At which thickness of a film with (111) faces does Cu2O (Pn-3m) reach a minimum direct gap of 0.550 eV, within 0.020 eV? Runs with PBEsol in GPAW 26.7.0 answer this. We can compute at 4.9, 7.3, 9.8 and 12.2 Å, and at no setting in between.

The starting run, at 12.2 Å, yields 0.491 eV. Starting at an end of the range gave a value that was too low. That leaves settings on one side only. The next run uses 9.8 Å and gives 0.542 eV. The target is met within tolerance after two runs. No further runs.